## Searching crystals of the Cu3Au type for a given transverse speed of sound

To find which of 9 crystals of the Cu3Au type reaches a transverse speed of sound of 1.9 km/s (within 0.1 km/s), I calculated candidates one after the other using CHGNet 0.3.0 in the chgnet package.

I have listed the volume per atom for every candidate below, as known from earlier calculations.

| candidate | volume per atom (Å³) |
|---|---|
| NbIr3 | 15.2 |
| Ag3Au | 18.0 |
| YIn3 | 25.2 |
| Mg3Al | 20.8 |
| NbRh3 | 14.9 |
| Au3Pd | 17.4 |
| NbCo3 | 12.2 |
| GdIn3 | 25.5 |
| LuIn3 | 24.5 |

Among crystals of the Cu3Au type, a larger volume per atom has mostly gone with a lower transverse speed of sound in earlier results. That steered which candidate I picked next.

Au3Pd came first and gave 0.9 km/s. That is too low, so the next candidate needed a smaller volume per atom: NbRh3, with 14.9 Å³. It gave 2.1 km/s. Drawing a straight line through the last two points suggests a volume per atom of roughly 15.3 Å³. The closest remaining candidate is NbIr3, at 15.2 Å³, which gave 1.5 km/s. Unfortunately, the search ended without finding it. What the results and the search rule point to is a volume per atom between 14.9 Å³ and 15.2 Å³, and there is no untested candidate left in that range. The closest value was that of NbRh3, at 2.1 km/s.